### A survey of crystals that contain gallium in search of a wanted minimum direct gap

Which of 10 crystals that contain gallium has a minimum direct gap of 2.87 eV, within 0.10 eV? We answer this by calculating candidates one by one with r2SCAN in the unnamed plane-wave code. We begin from the formation energy of each candidate, known from earlier calculations and shown in the table below.

```
candidate   structure  formation energy (eV/atom)
Ga6Sb5P          Pmm2                      -0.249
Ga2BP3         Cmc2_1                      -0.410
AlGaInN3           Cm                      -0.751
Ga3AlN4            Cm                      -0.895
Ga3AsN2        Cmc2_1                      -0.404
Ga2InSb3         Imm2                      -0.226
Ga3In2N5         R-3m                      -0.014
ScGaO3         Pmn2_1                      -2.716
AlGa4P4N          R3m                      -0.489
Al3Ga2InN6         Cm                      -1.000
```

The choice is guided by a trend seen in earlier results for crystals that contain gallium: a higher formation energy mostly comes with a smaller minimum direct gap.

1. Starting with Ga2InSb3, we obtain 0.18 eV.
2. This is too low, so we turn to a crystal with a lower formation energy: ScGaO3, with -2.716 eV/atom. It gives 3.51 eV.
3. The result is too high. Following the rule of thumb, we pick Ga3AlN4, which has a higher formation energy of -0.895 eV/atom, and obtain 2.90 eV.

That settles the search: this crystal is the one that was looked for.